Reaching a target mean nearest-neighbour distance in NbWSe2S2 (P-6m2) through the pressure

The task is to find the pressure that gives NbWSe2S2 (P-6m2) a mean nearest-neighbour distance of 2.4988 Å within 0.0004 Å. Each run is a PBE+D3(BJ) calculation in VASP 6.6.1. The set of possible settings is fixed: 0, 0.5, 1, 1.5 and 2 GPa.

Starting at 0 GPa, the result is 2.5010 Å. So far the value is too high. The next setting follows from the fact that pressure usually brings the atoms closer together, which points to 0.5 GPa. Its result is 2.4989 Å. This is close enough to 2.4988 Å, and the search ends after two runs.